We sought, among 10 crystals of space group I4/mmm that contain ruthenium, a crystal with an elastic constant C13 of 209.9 GPa, within 3.0 GPa. The elastic constant C13 was calculated for one candidate at a time with PBEsol in VASP.

Earlier calculations provide the formation energy for every candidate. These values are collected in the following table.

| candidate | formation energy (eV/atom) |
|---|---|
| LuRu2Si2 | −0.8855 |
| Al2Ru | −0.6639 |
| AgRu3 | 0.5384 |
| CaRu2P2 | −0.9747 |
| SrRu2As2 | −0.6653 |
| LaRu2P2 | −1.0896 |
| Ru2Ge3 | −0.0960 |
| YRu2Si2 | −0.9322 |
| SrRu2P2 | −0.9553 |
| LaRu2As2 | −0.7807 |

The choice of the next candidate draws on earlier results for crystals of space group I4/mmm that contain ruthenium, in which a higher formation energy was mostly accompanied by a higher elastic constant C13.

The first candidate is Ru2Ge3, for which the elastic constant C13 comes out at 124.4 GPa. Being below the target, this result points to a higher formation energy. AgRu3, with 0.5384 eV/atom, was therefore calculated next and gives 211.1 GPa. This is the crystal sought, identified after two runs.